For ZnGeN2 (P2_1/c), the minimum direct gap is to be brought to 1.57 eV, within 0.01 eV, by choosing the biaxial strain in the (001) plane. Calculations with PBEsol in GPAW at different settings settle the question. Calculations are available only at -1.5, -0.75, 0, +0.75 and +1.5 %, so the answer has to be chosen from among these settings.

At +1.5 %, the first run gives a value of 1.49 eV.

We started at one end of the available settings, and the value there is too low. Only the settings on the opposite side can help, so the next run uses 0 % and yields 1.57 eV. Since this lies within the tolerance of the target value, we stop here, having made two runs in total.